### Finding the strain along [110] under uniaxial stress that gives Zr3SiO8 (P-43m) a target minimum direct gap

We want to find the strain along [110] under uniaxial stress at which Zr3SiO8 (P-43m) has a minimum direct gap of 3.89 eV, to within 0.01 eV, using PBEsol in VASP 6.6.1. The settings open to us are 0, +1.2, +2.4 and +3.6 %, and no runs are possible in between.

Starting from 0 %, the result is 3.98 eV.

Since the extreme setting we began with gave a value that was too high, the search could only proceed in one direction. Running +2.4 % next gave 3.80 eV.

Drawing a straight line through the last two results puts the target near +1.2 %, so we run at +1.2 %, the closest setting available, and get 3.89 eV.

This meets the tolerance, and the search is finished.